This search looks for the shear strain between [1-100] and [11-20] that gives Tl3AsSe3 (R3m) a mean nearest-neighbour distance of 2.7078 Å, within 0.0006 Å. All runs use PBEsol in VASP. Calculations can be done for 0, +0.75, +1.5 and +2.25 % and for no other settings.

Run 1, at +0.75 %: 2.7182 Å. The value lies above the target. A second run at +1.5 % should show the direction. It gives 2.7081 Å. This is close enough. The search is complete after two runs.